**Search over pressure for a chosen volume per atom of GeSn2C (Pm)**

This entry records a search over pressure for GeSn2C (Pm). The target is a volume per atom of 18.2 Å³, within 0.1 Å³, and each run is a PBEsol calculation in GPAW. The available runs cover 0, 3, 6 and 12 GPa and nothing in between.

The first run, at 6 GPa, gives 17.8 Å³. With the value too low, I used what is known from physics: pressure lowers the volume per atom. That pointed me to 0 GPa, and the run gave 19.2 Å³. The linear estimate from the last two points is 4.3 GPa. I take 3 GPa as the nearest available setting. It gives 18.4 Å³. This search has no successful setting. Between the neighbouring settings 3 GPa and 6 GPa the result passes the target of 18.2 Å³, but neither run lands within the tolerance. I record 3 GPa, at 18.4 Å³, as the closest. A straight line between the two results crosses the target at about 4.0 GPa.